We wanted to find the pressure at which La2LuAl3O9 (Cmmm) had a lattice parameter b of 15.840 Å, give or take 0.008 Å. For that we ran PBE in VASP. Only the settings 0, 1.5, 3 and 6 GPa are admissible for the calculations.

We opened with a run at 0 GPa. It returned 15.994 Å. At this point the value was too high. We knew that pressure usually shortens the lattice parameters, so we moved to 1.5 GPa, which gave 15.955 Å. From the last two runs, a linear estimate gave about 5.9 GPa. We could not run exactly there, so we took 6 GPa and got 15.843 Å. This result was close enough to the target of 15.840 Å, and the search ended after three runs.

The table below lists every run described above, in the order they were made.

| pressure (GPa) | b (Å) |
|---|---|
| 0 | 15.994 |
| 1.5 | 15.955 |
| 6 | 15.843 |